# Selecting from crystals of space group Immm that contain oxygen by minimum direct gap

Calculations with PBEsol in ABINIT, one candidate at a time, are to find which of 8 crystals of space group Immm that contain oxygen has a minimum direct gap of 2.54 eV within 0.05 eV.

Earlier calculations supply the formation energy of the candidates, which the table below collects.

| candidate | formation energy (eV/atom) |
|---|---|
| K2PdO2 | −1.057 |
| K2ZnO2 | −1.186 |
| HfSi2GeO8 | −2.592 |
| TiSi2SnO8 | −2.499 |
| Ca2MgO3 | −2.878 |
| Si2SnCO8 | −1.514 |
| Si2GeSnO8 | −2.159 |
| HfSi2SnO8 | −2.562 |

In crystals of space group Immm that contain oxygen, as earlier results show, the minimum direct gap mostly falls as the formation energy rises, being smaller where the formation energy is higher, and the choice follows this.

The calculation for Si2GeSnO8, taken first, yields 2.45 eV. The result is too low, which points to a lower formation energy. The next candidate is therefore TiSi2SnO8, with a formation energy of −2.499 eV/atom, and it gives 1.94 eV. Against expectation from the formation energy, the result for TiSi2SnO8 lies further from the target. Further candidates follow. Since the result is too low, Ca2MgO3 is taken next, with its lower formation energy of −2.878 eV/atom. It gives 4.27 eV. Drawn through the last two results, a straight line meets the target at a formation energy of about −2.597 eV/atom. Nearest among those left is HfSi2GeO8, at −2.592 eV/atom. It yields 2.51 eV. The crystal sought is thus found, its value meeting the target of 2.54 eV within the tolerance.